### Finding the biaxial strain in the (010) plane at which Ga2In2SbP3 (Amm2) reaches a given volume per atom

A value of the biaxial strain in the (010) plane is looked for at which the volume per atom of Ga2In2SbP3 (Amm2) lies within 0.05 Å³ of 25.04 Å³. The calculations are done in VASP with PBEsol. The choice of settings is limited, since a run can be set up only at 0, +1, +2 and +3 %.

First, the calculation is run at +2 %, giving 25.41 Å³. The result obtained so far is too high. This can be corrected by using the fact that stretching a crystal usually gives it more volume. On that basis +1 % is chosen, giving 25.06 Å³. The result is close enough to the target, 25.04 Å³, and no further runs are needed. In total, two runs were made.